Among 16 crystals of three elements, we look for one with a band gap of 5.8 eV, to within 0.2 eV. Candidates are calculated one after another with rSCAN in VASP 6.6.1.

The candidates, with their known mean atomic mass:

| candidate | structure | mean atomic mass (u) |
|---|---|---|
| NbMoN2 | P6_3/mmc | 54.2 |
| GaAlAs2 | P-4m2 | 61.6 |
| Sc3AuRh2 | P-3m1 | 89.6 |
| SrSnO3 | I4/mcm | 50.9 |
| YInN2 | P4/mmm | 57.9 |
| Y2Be3As4 | P-6m2 | 56.1 |
| ZrSnO4 | Pnc2 | 45.7 |
| MgCdO2 | P4/mmm | 42.2 |
| Rb2PdC2 | P-3m1 | 60.3 |
| TaMoN2 | P6_3/mmc | 76.2 |
| CaCO3 | R-3c | 20.0 |
| ScAlN2 | P3m1 | 25.0 |
| In4AsP3 | Cm | 78.4 |
| FeNiSn2 | P6/mmm | 88.0 |
| Mg3SeS2 | P3m1 | 36.0 |
| HfTiN2 | P-6m2 | 63.6 |

In earlier results for crystals of three elements, the mean atomic mass and the band gap mostly move in opposite directions: a higher mean atomic mass, a smaller band gap. This trend guides the search among the candidates. For TaMoN2, the first candidate, the calculated band gap is 0.0 eV. Since the value is below the target, we move to a lower mean atomic mass and take CaCO3, whose mean atomic mass is 20.0 u. The result is 5.7 eV. This crystal meets the target 5.8 eV within the tolerance, so it is the one sought. The search ends after two runs.